Screening crystals that contain bismuth for a wanted value of the elastic constant C11

The task is to find, among 11 crystals that contain bismuth, one with an elastic constant C11 of 165 GPa ± 7 GPa. Candidates are calculated one after another with MACE-MPA-0 in MACE.

For each candidate, the table lists the formation energy obtained in earlier calculations.

```
candidate     structure  formation energy (eV/atom)
Bi2TeO6             R-3                      -1.286
NaPtRhBi          F-43m                      -0.062
KZn4BiO3          P-6m2                      -1.002
ScRuBi2O6            R3                      -1.784
ScAlBi2O6        P4/mmm                      -2.161
ScInBi2O6            R3                      -2.030
LaCu2BiSe2O2       P4mm                      -1.386
RbLi6BiO6          R-3m                      -1.794
KLiNbBiO6            R3                      -1.889
Ga7BiAs3N3          R3m                      -0.077
Sr2TiBiO6        P4/mmm                      -2.520
```

Among crystals that contain bismuth, a higher formation energy has mostly gone together with a lower elastic constant C11 in earlier results. The search uses this as a guide.

Starting with Bi2TeO6, the calculated elastic constant C11 is 45 GPa.

The value is too low, so the search turns to a lower formation energy: Sr2TiBiO6, at -2.520 eV/atom, gives 255 GPa.

Joining the last two results by a straight line gives a formation energy of roughly -1.991 eV/atom for the target. The nearest candidate left is ScInBi2O6 (-2.030 eV/atom), and it gives 164 GPa.

That is within the tolerance, so this is the crystal the search was meant to find.